### Which of the crystals of space group Pm meets a target minimum direct gap

Among 11 crystals of space group Pm, one with a minimum direct gap of 2.124 eV, within 0.100 eV, is sought. Each candidate gets a separate HSE06 calculation in VASP. Before these calculations, all structures had been relaxed with PBE.

Each candidate's mean atomic mass is known in advance and listed below.

| candidate | mean atomic mass (u) |
|---|---|
| Y3Sc4InN8 | 42.09 |
| Cu2H2SO | 29.53 |
| Al8As7P | 48.21 |
| In3BN4 | 51.41 |
| In8As3P5 | 81.14 |
| Sc3AlN4 | 27.23 |
| AlInSbAs | 84.62 |
| ZrHfTi2O8 | 41.12 |
| Ta2NbVO10 | 47.55 |
| Si2GePbO8 | 38.67 |
| ZrTi3O8 | 30.23 |

Within crystals of space group Pm, earlier results indicate that the minimum direct gap is mostly smaller where the mean atomic mass is higher. This guides which candidate comes next. The first candidate is Y3Sc4InN8, with a minimum direct gap of 1.502 eV. The value falls short of the target, which points to a lower mean atomic mass. ZrTi3O8, with 30.23 u, gives 4.612 eV. A straight line through the last two results puts the target at a mean atomic mass of about 39.72 u. Of the remaining candidates, Si2GePbO8 comes nearest, at 38.67 u, and gives 2.196 eV. This is the crystal the search was looking for.